For ZnSe (zinc blende), the question was at which biaxial strain in the (110) plane its volume per atom would equal 22.371 Å³, to within 0.030 Å³. Runs with PET-OMAD-S in UPET were made to answer it. Runs were possible at -2.25, -1.5, -0.75 and 0 % and at no intermediate or further settings.

The search began at −1.5 %, which gave 21.962 Å³. Because stretching a crystal usually gives it more volume, and the value obtained so far was too low, the appropriate next setting was 0 %. It gave 22.373 Å³. This met the target within the tolerance, which concluded the search. By interpolation between the runs, the value of exactly 22.371 Å³ would have been obtained at about −0.007 %.